### Minimum direct gap of Ca3H2I4 (I4/mmm) as a function of pressure

The task is to locate the pressure for which the minimum direct gap of Ca3H2I4 (I4/mmm) equals 2.872 eV, with a tolerance of 0.040 eV. All runs use r2SCAN+rVV10 in VASP 6.6.1. Because the runs were restricted to 0, 1.5, 3 and 6 GPa, intermediate settings are not considered here.

Starting at 0 GPa, the calculation returns 3.136 eV. Because the opening run at the extreme end of the range already produced a value above the target, the search could move in one direction only. At 3 GPa the result was 2.646 eV.

Drawing a straight line through the two most recent results puts the target near 1.6 GPa. The closest setting that can be used, 1.5 GPa, yields 2.864 eV. That value is acceptable, and the search is complete.